For ScInN2 (C2/m), the biaxial strain in the (001) plane was sought at which the volume per atom equalled 12.195 Å³ to within 0.020 Å³. The volume per atom was calculated with PBEsol using VASP. The calculations were restricted to 0, +1, +2 and +3 %, and no other settings were available.

The first run, at 0 %, gave 11.919 Å³.

The current value was too low, and because stretching a crystal usually gives it more volume, the search turned to the side this implied. At +2 % the result was 12.203 Å³.

The value was within the tolerance, so the search concluded after two runs.